## Matching a wanted substitution energy within iodine-doped crystals

The task is to find, among 14 iodine-doped crystals, one with a substitution energy of 0.58 eV (within 0.06 eV). Candidates are calculated one by one using MACE-MPA-0+D3(BJ) in MACE.

For reference, the table below gives the change in volume per atom of the candidates, taken from earlier calculations.

```
candidate   crystal structure                                                             defect  change in volume (%)
LiInAsCl                  R3m                                          I-doped, cell of 28 atoms                  2.15
Sb2Se3                   Pnma                                          I-doped, cell of 40 atoms                  1.59
Al8Se7S                    Pm                                          I-doped, cell of 32 atoms                  0.91
ZrHfSe4                 P-3m1                                          I-doped, cell of 36 atoms                  1.50
ZnTe                 wurtzite                                          I-doped, cell of 36 atoms                  0.05
W3MoSe5S3                P3m1                                          I-doped, cell of 36 atoms                  1.44
MoS2                      R3m                                          I-doped, cell of 48 atoms                  2.98
ZrHf2Se6                P-3m1                                          I-doped, cell of 36 atoms                  1.89
Sb2TeSe2                  R3m                                          I-doped, cell of 35 atoms                  1.35
Zr2Hf3SeS9                 Cm                                          I-doped, cell of 30 atoms                  3.58
W3MoTe2Se6               Pmm2                                          I-doped, cell of 24 atoms                  0.84
Ga3InTeSe3               P3m1                                          I-doped, cell of 32 atoms                 -0.22
HfS2                CdI2 type  I-doped, −3% biaxial strain in the (0001) plane, cell of 27 atoms                  3.30
Ga2SeS                    R3m                                          I-doped, cell of 28 atoms                  0.30
```

For iodine-doped crystals, the change in volume per atom and the substitution energy have mostly risen together in earlier results. So we pick candidates with that in mind.

Candidate one is I-doped Ga3InTeSe3, which gives -0.33 eV. The last result sits below the target. Next comes I-doped Sb2Se3, with its larger change in volume per atom of 1.59 %, and it gives -0.29 eV. That is too low, so next is a crystal with a larger change in volume per atom. This is I-doped HfS2, at 3.30 %, and it gives 0.53 eV. This crystal meets the target, and we stop.